### ZnHg2Te3 (Imm2): share of Te replaced by S required for a specified longitudinal speed of sound

This search looks for the share of Te replaced by S that brings the longitudinal speed of sound of ZnHg2Te3 (Imm2) to 3.70 km/s, to within 0.03 km/s, using r2SCAN calculations in the unnamed plane-wave code. The workflow accepts 0, 33.3, 66.7 and 100 % as settings and no others.

At 66.7 %, the first run yields 3.42 km/s. This is too low, and one run does not show which way to go. A second run at 33.3 % gives 3.19 km/s. Since the last step led away from the target, the next run goes to the other side, at 100 %, and yields 3.71 km/s. This value is close enough to the target, and the search stops here. By interpolation, the setting for exactly 3.70 km/s is about 98.9 %.